I was looking for one among 12 films that contain tin with a surface energy of 1.552 J/m², to within 0.050 J/m². Each candidate was calculated in turn in MACE using MACE-MPA-0.

Values of mean nearest-neighbour distance for all candidates were available from earlier calculations, as follows:

```
candidate,crystal structure,film,mean nearest-neighbour distance (Å)
Ni2CuSn(100),Ama2,6.5 Å,2.56
Sn3Te2(010),P2_1/m,4.0 Å,2.95
Ni3Sn2(100),Pnma,14.1 Å,2.55
Ni3Ag2Sn2(010),Cm,8.0 Å,2.54
MgSnCS(11-20),R3m,3.8 Å,2.17
CsKSnCl6(110),F-43m,7.4 Å,2.69
Ni3Sn4(001),C2/m,5.0 Å,2.57
RhSn(001),P2_13,5.1 Å,2.66
ZrSnTe(100),P4/nmm,8.2 Å,2.94
SrSnP(100),P4/nmm,10.8 Å,2.65
Ca2SnO4(100),Pbam,5.7 Å,2.13
Sr2SnO4(110),Cmce,7.8 Å,2.13
```

For films that contain tin, a larger mean nearest-neighbour distance had mostly gone with a lower surface energy in earlier results. I chose candidates with that in mind.

The search began with Ni2CuSn(100), for which I got 1.176 J/m².

Too low, so I moved to a smaller mean nearest-neighbour distance and tried MgSnCS(11-20), whose mean nearest-neighbour distance is 2.17 Å. The result was 0.445 J/m².

The step to MgSnCS(11-20) led away from the target, against expectation, so the mean nearest-neighbour distance did not tell the whole story. The search continued. Since the value was too low, I went for Ca2SnO4(100), with a smaller mean nearest-neighbour distance of 2.13 Å. It came out at 1.518 J/m².

With this crystal inside the tolerance, the search was complete after three runs.